Matching a wanted ionisation energy within films that contain sulfur

The aim here is to find, among 14 films that contain sulfur, one with an ionisation energy of 4.750 eV to within 0.060 eV. Each candidate gets its own PBE calculation in CP2K 2026.2, one after the other. Before these calculations, we relaxed all structures with PBEsol.

From previous calculations we know the band gap for every candidate. Here they are:

```
candidate,crystal structure,film,band gap (eV)
Cd4HgSe4S(11-20),R3m,8.6 Å,1.314
ScAgS2(11-20),R3m,7.4 Å,1.699
Cd4Te2SeS(010),Cm,11.0 Å,1.262
AlAuS3(010),Cc,16.9 Å,0.431
AgBiS2(11-20),R-3m,8.0 Å,0.817
Ge3Te2S(010),Cm,8.1 Å,0.805
Zn5Se2S3(11-20),R3m,5.8 Å,2.545
BaCSNCl(010),P2_1/m,11.4 Å,3.925
Pb2SeS(10-10),R-3m,4.9 Å,1.152
Na3PS4(001),–,"14 Å, S at the surface",2.441
SiS2(110),I-42d,11.7 Å,2.445
GeSn2Te2S(11-20),P3m1,6.3 Å,0.349
Ge5Te3S2(010),Cm,6.0 Å,0.573
CoSbS(100),Pmn2_1,3.6 Å,0.227
```

For films that contain sulfur, past results suggest that a higher ionisation energy usually comes with a larger band gap. We pick candidates with that in mind.

The search opens with GeSn2Te2S(11-20). Its ionisation energy is 4.410 eV.

Too low. Going to a larger band gap, we tried Ge3Te2S(010) (0.805 eV) and got 4.735 eV.

That does it. Ge3Te2S(010) gives 4.735 eV, which meets the target of 4.750 eV, after two runs in total.